This entry tracks a search for the biaxial strain in the (001) plane that brings the volume per atom of RbK3Te4Se (Imm2) to 43.4 Å³, within 0.1 Å³, using PET-OMat-S calculations in UPET. Bear in mind that we can only look at -1.5, -1, -0.5 and 0 %, since those are the settings for which runs can be done here.

The first run, at -1.5 %, gives 43.1 Å³. The value so far is too low. Since stretching a crystal usually gives it more volume, the next setting to try is -0.5 %, which gives 43.7 Å³.

From the last two runs, a linear estimate places the target at about -1.00 %. At -1 %, the closest available setting, the result is 43.4 Å³. The search is finished: the result lies within the tolerance, reached in three runs.